Here the goal is a density of 12.644 g/cm³ for PtSb (NiAs type), to within 0.030 g/cm³, by adjusting the biaxial strain in the (0001) plane. I did the calculations with PET-OMAD-S in UPET. For this I'm restricted to runs at -2, -1, 0, +1 and +2 %.

My first run was at 0 %, which gives 12.778 g/cm³. The result so far is too high, and stretching a crystal usually lowers its density. That points to +2 %, and the run there gave 12.467 g/cm³. Fitting a straight line to the last two points puts the target near +0.9 %, so I ran the closest available setting, +1 %, and got 12.628 g/cm³. Since this is within the tolerance, I ended the search here.